**Finding the share of Zr replaced by Pt that gives Zr3Se2S4 (single layer) a chosen electron affinity**

We want to find the share of Zr replaced by Pt at which Zr3Se2S4 (single layer) has an electron affinity of 4.645 eV, within 0.040 eV. To find it, we use calculations with MS2, carried out in VASP. The crystal structures were relaxed beforehand with r2SCAN, a different method from the one used for these values. Calculations are available only at the following settings: 0, 33.3, 66.7 and 100 %.

We start at 100 % and obtain 4.369 eV. Since the first run already sat at one end of the range of settings and its value was too low, the remaining candidates all lie on one side of it. Of these, 33.3 % comes next, and it gives 4.902 eV. From a straight line through the two most recent results, the target lies at about 65 %. So the next run is at 66.7 %, the nearest available setting. It gives 4.671 eV. The search therefore ends after three runs, since the result is within the tolerance.